### Which of the crystals that contain indium has the band gap we want

The goal is to find, among 9 crystals that contain indium, one with a band gap of 0.65 eV to within 0.05 eV. We compute the band gap candidate by candidate, using PBEsol in FLEUR. For the structures, we used ones already relaxed with r2SCAN, a separate method from the one used here. What we have to start with is the mean atomic mass of each one:

```
candidate    structure  mean atomic mass (u)
Al2InAs2P         Imm2                 58.27
Nb2InC        P6_3/mmc                 78.16
ScIn2N3         Cmc2_1                 52.77
InAg            P4/mmm                111.34
InCu3PdBi        P-6m2                103.48
AlGaIn2AsP3       Amm2                 61.77
InI               Cmcm                120.86
Cr2In           I4/mmm                 72.94
InAlSb2           P3m1                 96.33
```

Going by earlier results for crystals that contain indium, those whose mean atomic mass is higher mostly have a band gap that is smaller. That steers the next pick.

Our first calculation is for InCu3PdBi, which comes to 0.00 eV.

This undershoots. The search turns to Nb2InC, whose mean atomic mass is lower at 78.16 u. The result is 0.00 eV.

Below the target. Next is ScIn2N3, whose mean atomic mass is lower at 52.77 u, giving 1.50 eV.

Taking a straight line through the last two results, the target lands at a mean atomic mass near 67.16 u, so we try AlGaIn2AsP3, at 61.77 u, and get 0.68 eV.

This is the crystal that meets 0.65 eV, and we stop.